At which biaxial strain in the (001) plane does the mean nearest-neighbour distance of PbZrO3 (P4mm) come to 2.115 Å, to within 0.001 Å? This is answered here by PET-MAD-S 1.6 calculations using UPET. Only the settings -2.25, -1.5, -0.75 and 0 % can be used for runs.

Starting at 0 %, the calculation yields 2.136 Å. A value that is too high has been obtained up to this point. Given that stretching a crystal usually moves its atoms apart, the next run is made at -1.5 %. The result is 2.122 Å. A straight line through the last two runs reaches the target at about -2.25 %. The nearest available setting, -2.25 %, gives 2.115 Å. The result agrees with the target, 2.115 Å, to within the tolerance. The search is therefore stopped.